**Finding the share of N replaced by As that gives LaN (rock salt) a chosen lattice parameter a**

We want the share of N replaced by As that brings the lattice parameter a of LaN (rock salt) to 5.6039 Å, to within 0.0400 Å. Calculations with r2SCAN in VASP 6.6.1 are used to find it. Calculations are available only at the following settings: 0, 25, 50, 75 and 100 %.

A first run at 75 % yields 6.0256 Å. Since the result is too high and a single point says nothing about the direction, we add a run at 100 %, which gives 6.1981 Å. From a straight line through the last two points, the target should lie near 14 %. The nearest setting we can use is 25 %, and it gives 5.5833 Å. The result is within the tolerance, which ends the search.

All runs described so far are summarized below, listed in the order they were performed.

| share replaced (%) | a (Å) |
|---|---|
| 75 | 6.0256 |
| 100 | 6.1981 |
| 25 | 5.5833 |